At which biaxial strain in the (0001) plane does the minimum direct gap of ZnSiN2 (P3m1) reach 0.45 eV, within 0.01 eV? Calculations with PBE in FLEUR MaX-R8.1 can answer this. Runs were possible at a fixed set of settings only. These were 0, +0.75, +1.5 and +2.25 %.

At 0 %, the calculation gives 0.66 eV. A value that is too high at an end of the range leaves just one direction to go. So the search moves to +1.5 %. This run gives 0.53 eV.

A linear estimate puts the target at roughly +2.42 %. We try +2.25 %, the nearest setting, and get 0.46 eV. That meets the target of 0.45 eV, so the search is over.